# Tuning the electron affinity of NaSbO3 (R-3) by thickness of a film with (10-11) faces

The aim is the thickness of a film with (10-11) faces at which NaSbO3 (R-3) has an electron affinity of 4.063 eV, within 0.020 eV. Runs with PBE in VASP 6.6.1 are used to find it. Runs are available only at 4.5, 9, 13.5 and 18 Å.

Starting at 9 Å gives a value of 4.406 eV. This is too high, and one run does not show which way to go. A second run at 13.5 Å gives 4.519 eV. The direction was wrong. On the other side, at 4.5 Å, the result is 4.054 eV. The value is close enough to the target, so no further run is needed. The search took three runs.